For ZnCdO2 (P3m1), the question is which biaxial strain in the (0001) plane gives an in-plane stress of 2.620 GPa within 0.300 GPa. Each run is a PBEsol calculation in VASP. The answer is limited to the computed settings, which are -2, -1, +1 and +2 %.

The first run, at -2 %, gives -2.952 GPa. So far the value is too low. It is known that more stretching needs more tensile stress. Accordingly -1 % is tried next and yields -1.430 GPa. A linear estimate through the last two points gives about +1.7 %, so the next run is at +2 %. It yields 2.643 GPa. With this run the target of 2.620 GPa is reached within the tolerance, after three runs in all.